Suppose we need the minimum direct gap of SiC (zinc blende) to be 5.61 eV, to within 0.02 eV. At which biaxial strain in the (111) plane does that happen? Calculations with G0W0@PBE in VASP can tell us. For the geometry, the structures were taken as relaxed earlier with PBEsol. Before you choose, check which settings are available. The calculations exist only for 0, +1, +2 and +3 %.

At +2 %, the first run comes out at 5.40 eV.

The value is too low. To learn which way to move, we need a second point, so we run at 0 % and get 5.62 eV.

Since this lies within the tolerance, no further runs are needed.